The task is to find, among 13 crystals that contain gallium, one with a bulk modulus of 197 GPa within 6 GPa. Candidates are calculated one by one with PBEsol in the unnamed code.

The table gives the formation energy of the candidates, known from earlier calculations.

\begin{tabular}{lrr}
\hline
candidate & structure & formation energy (eV/atom) \\
\hline
GaAlAs2 & P4/mmm & -0.14 \\
Li2GaInS4 & I-4 & -1.00 \\
Lu2AlGaO6 & R3 & -2.93 \\
AlGaCdSe4 & I-4 & -0.68 \\
HfZn2Ga & P4/mmm & -0.38 \\
AlGa2In2N5 & I-4m2 & -0.47 \\
Ga4SbAsP2 & I-42m & -0.27 \\
Al5GaN6 & P31m & -1.32 \\
GaMoO4 & Cmmm & -1.93 \\
Sc2AlGaO6 & P-6m2 & -3.06 \\
AlGa2InSb4 & Amm2 & -0.09 \\
Ga4SbAs2P & P-42m & -0.25 \\
AlGaIn2S6 & R3 & -0.70 \\
\hline
\end{tabular}

For crystals that contain gallium, earlier results link a higher formation energy to a lower bulk modulus in most cases. The choice of the next candidate follows this trend. For the first candidate, Ga4SbAs2P, the bulk modulus comes out as 67 GPa. The result is too low. A crystal with a lower formation energy follows, GaMoO4 at -1.93 eV/atom, and gives 229 GPa. A straight line through the two latest results gives about -1.60 eV/atom for the formation energy. The nearest candidate left, Al5GaN6 at -1.32 eV/atom, gives 199 GPa. This is the crystal that was looked for, and the search stops here.